Which of the crystals of space group F-43m has the wanted Young's modulus

Here 11 crystals of space group F-43m are searched for a Young's modulus of 70 GPa, within 2 GPa. PET-OMAD-S runs in UPET take them one after another.

Candidates and their volume per atom, from earlier calculations:

| candidate | volume per atom (Å³) |
|---|---|
| MgCuPdSn | 16.0 |
| Li2TlCd | 19.1 |
| Na2AuSn | 20.8 |
| Li2InRh | 15.1 |
| Li2AgGe | 14.7 |
| LiMgCdPd | 16.5 |
| TaV4Mo | 14.2 |
| Li2CuGe | 12.7 |
| Li2AuGe | 14.5 |
| Na2AgSn | 21.5 |
| Li2AlPd | 13.7 |

Earlier results for crystals of space group F-43m show that a larger volume per atom mostly goes with a lower Young's modulus. This guides the choice.

Li2CuGe comes first, with a Young's modulus of 100 GPa. Too high. A crystal with a larger volume per atom comes next: Li2InRh, at 15.1 Å³. It gives 69 GPa. That matches 70 GPa within the tolerance, so this is the crystal.